**Biaxial strain in the (001) plane required for a target density in LuIn3 (Cu3Au type)**

For LuIn3 (Cu3Au type), the biaxial strain in the (001) plane is sought at which the density equals 9.60 g/cm³ to within 0.02 g/cm³. The runs are done with PBEsol in VASP 6.6.1. The available settings are limited to -3.6, -2.4, -1.2 and 0 %.

Starting at 0 % gives a value of 9.31 g/cm³. So far the value was too low. The next setting, −2.4 %, lies on the side indicated by the fact that stretching a crystal usually lowers its density. Its result was 9.60 g/cm³. This lies within the tolerance of the target, so the search ends.